Selecting from crystals that contain aluminium by minimum optical phonon frequency

Among 11 crystals that contain aluminium, which has a minimum optical phonon frequency of 183.4 cm⁻¹, within 6.0 cm⁻¹? We calculate the minimum optical phonon frequency for one candidate after another with PET-OMat-S in UPET.

Earlier calculations give the following values of bulk modulus for the candidates.

| candidate | bulk modulus (GPa) |
|---|---|
| Al3Cu3Ru4 (Cm) | 173.18 |
| Al5Sb3As2 (I-4m2) | 55.01 |
| Al3CuPtRh3 (P4mm) | 187.75 |
| Sc2AlGaO6 (R3) | 188.68 |
| ScAl2GaN4 (P-42m) | 165.87 |
| Al2BiP (P3m1) | 52.08 |
| TiAlN2 (P4/mmm) | 221.84 |
| V3Al2WC2 (P3m1) | 173.28 |
| Sc2AlN3 (Imm2) | 149.92 |
| TaAl10Fe (P312) | 111.02 |
| TiNbAl2Ru4 (Pmm2) | 183.80 |

The choice is guided by a trend seen in earlier results for crystals that contain aluminium: a higher bulk modulus mostly comes with a higher minimum optical phonon frequency.

1. We begin with Al3CuPtRh3 and obtain 77.7 cm⁻¹.
2. The result falls short of the target. We therefore choose TiAlN2, whose bulk modulus is higher (221.84 GPa), and obtain 255.7 cm⁻¹.
3. Linear estimate from the last two points: a bulk modulus of about 207.99 GPa. The closest remaining candidate is Sc2AlGaO6, at 188.68 GPa, which gives 185.8 cm⁻¹.

The result meets the target of 183.4 cm⁻¹, so this is the crystal that was looked for.